**The Fermi velocity across crystals that contain manganese and the search for a desired value**

There are 10 crystals that contain manganese to choose from, and the aim is a Fermi velocity of 2.897 ×10⁵ m/s, within 0.100 ×10⁵ m/s. Each candidate's Fermi velocity is computed separately at the PW91 level in FLEUR MaX-R8.1. The geometries used here are those obtained from an earlier relaxation with PBEsol.

For each candidate, the mean atomic mass is available beforehand, as shown below.

```
candidate          mean atomic mass (u)
MnFe3 (Pmm2)                       55.6
MnAgPtGe (F-43m)                  107.6
Mn2TeSe (P-4m2)                    79.1
MnFe2 (CdI2 type)                  55.5
MnCoNi2 (Pmmm)                     57.8
MnNi2Sn (Heusler)                  72.8
MnMo (Cmmm)                        75.4
MnCo2Ge (Heusler)                  61.4
MnAlAgPt (F-43m)                   96.2
MnNi2Ge (Heusler)                  61.2
```

The choice is guided by earlier results for crystals that contain manganese, in which the Fermi velocity is mostly higher where the mean atomic mass is higher. The first candidate is MnNi2Sn, whose Fermi velocity comes out at 4.465 ×10⁵ m/s. The value lies above the target, and MnFe2, whose mean atomic mass of 55.5 u is lower, is tried next. The result is 2.932 ×10⁵ m/s. As the value lies within the tolerance of the target, this crystal is the one sought, found after two runs.